**Search for the pressure that gives LiBr (rock salt) the wanted heat capacity at 300 K**

The aim is to find the pressure at which LiBr (rock salt) has a heat capacity at 300 K of 25.04 J/(K·mol of atoms) (within 0.10 J/(K·mol of atoms)), using PET-OMAD-S calculations carried out with UPET. Only the settings 0, 5, 10 and 15 GPa were accessible in the calculations.

The first run, at 15 GPa, gives 22.68 J/(K·mol of atoms). At the outermost setting the value already fell short of the target, which leaves settings on one side only. Of these, 5 GPa is run next, with a result of 23.25 J/(K·mol of atoms). Still short of the target, the search continues further on at 0 GPa, where the result is 24.99 J/(K·mol of atoms). This lies within the tolerance, so the search ends here.